The aim of this series of runs is to find the volume per atom at which the pressure of HgTe (zinc blende) reaches 0.8 GPa, within 0.2 GPa. Each run is a PBE+D3(BJ) calculation in VASP 6.6.1. Runs can be carried out at 31.223, 31.887, 32.236, 34.544, 35.054 and 36.44 Å³ and at no other settings.

The first run, at 35.054 Å³, gives 0.1 GPa.
The value so far was too low, and since a smaller volume means a higher pressure, the search moved to 34.544 Å³, which gave 0.7 GPa.
With this the search was complete, since the result is within the tolerance.